Search over share of In replaced by Ga for a target volume per atom of AlIn3SbP3 (Cm)

Goal: the share of In replaced by Ga at which the volume per atom of AlIn3SbP3 (Cm) reaches 26.15 Å³, within 0.20 Å³. Calculations use MACE-MPA-0+D3(BJ) in MACE 0.3.16. Calculations can be done for 0, 16.7, 66.7, 83.3 and 100 % and for no other settings.

The search starts at 16.7 %, which gives 25.43 Å³. The value lies below the target. A second run at 83.3 % should show the direction. It gives 22.61 Å³. The value moved away from the target. 0 %, on the other side, gives 26.15 Å³. This lies within the tolerance. The search ends.